Using r2SCAN+D3(BJ)-ATM in the unnamed code, we vary the share of Se replaced by S for GaCuSe2 (I-42d) until its density comes to 4.5 g/cm³, within 0.1 g/cm³. Keep in mind that runs can be done only at 0, 25, 50, 75 and 100 %.

The search begins with a run at 75 %, which gives 4.8 g/cm³.
This is too high, and one run does not tell us which way to go. A second run at 100 % gives 4.5 g/cm³.
That is close enough to the target of 4.5 g/cm³, and the search stops.